Using PET-OMat-S in UPET, we calculate the in-plane stress of Ge5Sn3 (P3m1) at several values of the biaxial strain in the (0001) plane until it reaches −0.601 GPa, within 0.100 GPa. Calculations are available only at -1, -0.5, +0.5 and +1 %, so the answer has to be chosen from among these settings.

The first run, at −1 %, gives −1.196 GPa.

The result up to now is too low. It is known that more stretching needs more tensile stress, so the setting should be changed in that sense, and we therefore try −0.5 %, obtaining −0.602 GPa. With this result inside the tolerance, the search is finished.